Here the search is over 12 films with (010) faces that contain oxygen for an electron affinity of 3.041 eV, allowing 0.080 eV. The calculations are done one at a time with PBEsol in Quantum ESPRESSO. The mean nearest-neighbour distance values below come from earlier calculations, one for each candidate.

| candidate | crystal structure | film | mean nearest-neighbour distance (Å) |
|---|---|---|---|
| Sr2CuO3(010) | Immm | 7.8 Å | 2.081 |
| AgBiO2(010) | C2/m | 3.5 Å | 2.027 |
| Si2N2O(010) | Cmc2_1 | 5.5 Å | 1.636 |
| ZrHfO4(010) | Pc | 15.7 Å | 2.023 |
| In2CuAuO4(010) | C2/m | 5.0 Å | 1.961 |
| Ba2LaSbO6(010) | C2/m | 6.1 Å | 2.150 |
| Ba2TaBiO6(010) | C2/m | 12.1 Å | 2.128 |
| Li2MnO2F(010) | Cc | 4.4 Å | 1.858 |
| Li3Al2GaO6(010) | C2/m | 4.3 Å | 1.862 |
| LaY3O6(010) | Cm | 5.5 Å | 2.171 |
| Nb2O5(010) | Pmmn | 12.9 Å | 1.864 |
| V2CdO6(010) | C2/m | 7.1 Å | 1.759 |

To choose the next candidate, it helps that for films with (010) faces that contain oxygen a larger mean nearest-neighbour distance has mostly gone with a smaller electron affinity in earlier results.

1. First up is ZrHfO4(010), and its electron affinity is 3.547 eV.
2. This is too high. Going to a larger mean nearest-neighbour distance leads to Ba2TaBiO6(010), at 2.128 Å, which gives 2.724 eV.
3. Fitting a straight line to the last two results suggests a mean nearest-neighbour distance of about 2.088 Å. Among the remaining candidates, Sr2CuO3(010) (2.081 Å) is nearest, and it gives 2.917 eV.
4. A straight line through the last two results puts the target at a mean nearest-neighbour distance of about 2.051 Å. Of the remaining candidates, AgBiO2(010) is closest, at 2.027 Å, and it gives 2.998 eV.

This crystal matches the target within tolerance, which ends the search.